The volume per atom of Sn (I4_1/amd) depends on the biaxial strain in the (001) plane. Which biaxial strain in the (001) plane gives 27.1 Å³, within 0.1 Å³? PET-OMAD-S calculations in UPET 0.3.1 are used to find out. Runs are available only at 0, +0.8, +1.6 and +2.4 %.

Starting at +2.4 % gives 27.7 Å³.

The value so far is too high. Since stretching a crystal usually gives it more volume, the next setting is +0.8 %. It gives 27.1 Å³. That is close enough to 27.1 Å³. Search done after two runs.